The question was which of these 8 films that contain aluminium has a minimum direct gap of 2.40 eV, give or take 0.06 eV. I ran the candidates one by one with r2SCAN in VASP.

Below is what earlier calculations give for the mean nearest-neighbour distance of each candidate.

| candidate | crystal structure | film | mean nearest-neighbour distance (Å) |
|---|---|---|---|
| GaAlAs2(100) | Pmn2_1 | 6.0 Å | 2.439 |
| Al2GaAs3(11-20) | P3m1 | 6.0 Å | 2.437 |
| ScAlN2(010) | Cm | 10.1 Å | 1.901 |
| Al2GaAsP2(010) | Imm2 | 5.9 Å | 2.361 |
| Al3SbPN(010) | Cm | 3.6 Å | 2.024 |
| Al2Ga3As5(100) | I-4m2 | 8.0 Å | 2.433 |
| AlInAs2(11-20) | P3m1 | 16.6 Å | 2.492 |
| Sc3Al2N5(100) | C2/m | 8.8 Å | 2.001 |

I chose by mean nearest-neighbour distance. In earlier results for films that contain aluminium, crystals with a larger mean nearest-neighbour distance mostly have a smaller minimum direct gap. First up was AlInAs2(11-20). The result was 1.38 eV. The result was below the target. So I went to a smaller mean nearest-neighbour distance and chose Al3SbPN(010) (2.024 Å). That gave 2.42 eV. That matches 2.40 eV within the tolerance. This is the one. It took two runs.